Goal: find, among 10 crystals that contain cadmium, one with a volume per atom of 24.55 Å³ (±0.70 Å³). Each candidate is calculated in turn with PBE+D3(BJ) in GPAW 26.7.0.

The mean atomic mass is already known for each candidate:

| candidate | structure | mean atomic mass (u) |
|---|---|---|
| Zn2CdTe3 | P6_3mc | 104 |
| MgCdBr2Cl2 | Cm | 61 |
| CdHgSeS | P3m1 | 106 |
| CdNiO4 | Amm2 | 39 |
| HgCdSe2 | P6_3mc | 118 |
| CdHg2Te3 | P3m1 | 149 |
| CdAsTe3 | C2/m | 114 |
| CdSe | P3_221 | 96 |
| Ga2CdSe4 | I-4 | 81 |
| CdO | P4/nmm | 64 |

Earlier results for crystals that contain cadmium show that a higher mean atomic mass mostly goes with a larger volume per atom, which guides the choice here. First up: CdNiO4, giving 10.70 Å³. Too low. A higher mean atomic mass should help, so the next candidate is CdSe, with a mean atomic mass of 96 u. It gives 24.18 Å³. This crystal fits, so the search stops.